### Finding the pressure that gives C5F4 (P2_1/c) a chosen lattice parameter c

This section records a search for the pressure at which the lattice parameter c of C5F4 (P2_1/c) equals 8.42 Å to within 0.02 Å. All runs used r2SCAN+D3(BJ) in the unnamed code. I can only run the calculation at the following settings: 0, 0.5, 1 and 1.5 GPa.

My first run was at 0 GPa, and the result is 8.74 Å. The current value is too high. From physics, pressure usually shortens the lattice parameters. The next setting is therefore 1 GPa, and there the value is 8.41 Å. That is close enough to 8.42 Å. The search ends at 1 GPa, with 8.41 Å. From an interpolation between the runs, I estimate that exactly 8.42 Å is reached near 0.970 GPa.